The biaxial strain in the (0001) plane at which SiC (P6_3mc) reaches a given strain normal to the plane

At what biaxial strain in the (0001) plane does the strain normal to the plane of SiC (P6_3mc) come to -0.139 %, within 0.030 %? This is answered by calculations with PBE, carried out in VASP. Within this data set, results can only be looked up at -1.5, -0.75, +0.75 and +1.5 %.

The first run, at +1.5 %, gives -0.274 %. Because a crystal that is stretched in a plane usually gets thinner across it, a value that is too low tells us which side to search next. The next setting is -0.75 %, with a result of 0.143 %.

A linear estimate from the last two runs gives about +0.77 %. The next run is therefore at +0.75 %, the nearest available setting, and the result is -0.140 %. This is within the tolerance, and the search ends after three runs.